Which biaxial strain in the (11-20) plane gives GeSn2Te3 (P-3m1) a volume per atom of 30.07 Å³, within 0.07 Å³? Runs with PBEsol in the unnamed code settle the question. Calculations are available only at the following settings: -2, -1, 0, +1 and +2 %.

At 0 %, the first run yields 29.25 Å³.

The result is too low, and because stretching a crystal usually gives it more volume, the next setting is +2 %. It yields 30.03 Å³. The value falls inside the tolerance around the target, 30.07 Å³, and the search ends.